**Finding a given transverse speed of sound among crystals of space group P4/mmm**

Which of 12 crystals of space group P4/mmm comes to a transverse speed of sound of 3.395 km/s, give or take 0.060 km/s? To find out, MACE-MPA-0 calculations in MACE are run for one candidate at a time.

The following table lists the candidates with the mean atomic mass of each, taken as known.

| candidate | mean atomic mass (u) |
|---|---|
| MnZn4Ni3 | 61.6 |
| Cr5Mo3 | 68.5 |
| HfNiSi2 | 73.3 |
| Ge3SnTeSe3 | 87.6 |
| Sc2InCo | 65.9 |
| BaSrPb2O6 | 73.5 |
| Sc2AlCo | 44.0 |
| Ga2TeS | 74.8 |
| TaAlPb2O6 | 71.8 |
| CaHfAl2O6 | 36.9 |
| Ba2GeSnO6 | 56.2 |
| GaInP2 | 61.6 |

Earlier results for crystals of space group P4/mmm point to a tendency for the transverse speed of sound to be lower when the mean atomic mass is higher, and the search makes use of this.

The crystal Sc2InCo comes first, and its transverse speed of sound turns out to be 2.538 km/s. That is too low, so a crystal with a lower mean atomic mass is chosen next: Sc2AlCo, whose mean atomic mass is 44.0 u. It gives 3.368 km/s. With this the result falls inside the tolerance, which identifies the crystal that was looked for.